The search covers 11 crystals that contain gallium, with a target elastic constant C11 of 59.54 GPa and a tolerance of 8.00 GPa. The elastic constant C11 of one candidate at a time is calculated with MACE-MPA-0 in MACE. The table lists the formation energy of the candidates, as obtained in earlier calculations.

```
candidate,formation energy (eV/atom)
GaIn6As7 (R3),-0.255
Y3GaO (Pm-3m),-1.476
Al4GaBiAs4 (R3m),-0.340
GaIn4P5 (R3m),-0.249
Al5GaAg6O12 (P-31m),-1.972
Ba2TaGaO6 (P4/mmm),-2.823
Al2Ga6As7P (P3m1),-0.393
Al2Ga2Fe7 (P-6m2),-0.070
Ga2BP3 (P3m1),-0.167
Ga2Ge (I4/mcm),0.100
GaBiSbAs (R3m),0.062
```

Among crystals that contain gallium, those with a higher formation energy have mostly had a lower elastic constant C11 in earlier results, and the search uses this as a guide.

The first candidate is Al5GaAg6O12, with a calculated elastic constant C11 of 261.64 GPa. The result is too high. The next candidate, Ga2Ge, has a higher formation energy (0.100 eV/atom) and gives 60.96 GPa. The search ends here, since this crystal meets the target within the tolerance.